At which share of Br replaced by Cl does the mean nearest-neighbour distance of Cs2SnPbBr6 (Fm-3m) come to 3.1636 Å? The tolerance is 0.0070 Å. To answer this, I ran r2SCAN calculations in GPAW 26.7.0. Runs are possible only at the following settings: 0, 33.3, 66.7, 83.3 and 100 %.

The first run, at 66.7 %, gives 3.0471 Å.

This value is too low. One run does not show which way to go. So a second run is made at 0 %. It gives 3.1656 Å.

The target of 3.1636 Å is met within the tolerance. The search took two runs.

Between the runs, an interpolation puts exactly 3.1636 Å at about 1.1 %.